Screening of crystals that contain sulfur for a set band gap

The aim is to find, among 12 crystals that contain sulfur, one with a band gap of 1.36 eV, within 0.06 eV. Candidates are calculated one at a time with r2SCAN in the unnamed plane-wave code.

From earlier calculations, the mean nearest-neighbour distance is known for every candidate:

```
candidate     structure  mean nearest-neighbour distance (Å)
Pb7Se2S5           C2/m                                2.998
KNaH2SeS             Pm                                1.894
Al2GaCu3S6         C2/m                                2.203
K2TlBi3S6          C2/m                                2.929
Ag3SbS3             R3c                                2.446
Pb2SeS3            Fmm2                                2.464
Eu2TeS           P4/mmm                                3.128
Ga2CuAgTe2S2         C2                                2.429
Sn2Pb2Se3S       I4/mmm                                2.997
SnPb2S3           P-3m1                                2.949
Cd8Se3S5           P3m1                                2.569
NdS           rock salt                                2.888
```

Among crystals that contain sulfur, a larger mean nearest-neighbour distance has mostly gone with a smaller band gap in earlier results. The search uses this as a guide. For the first candidate, Cd8Se3S5, the result is 1.12 eV. Too low. Next comes Pb2SeS3, whose mean nearest-neighbour distance is smaller at 2.464 Å, and it gives 0.18 eV. With Pb2SeS3, the result moved away from the target, against expectation from mean nearest-neighbour distance. Other factors play a part, and the search goes on. Since the result is too low, Al2GaCu3S6 is chosen for its smaller mean nearest-neighbour distance (2.203 Å). It gives 1.35 eV. The search is complete, since this crystal's result is within the tolerance.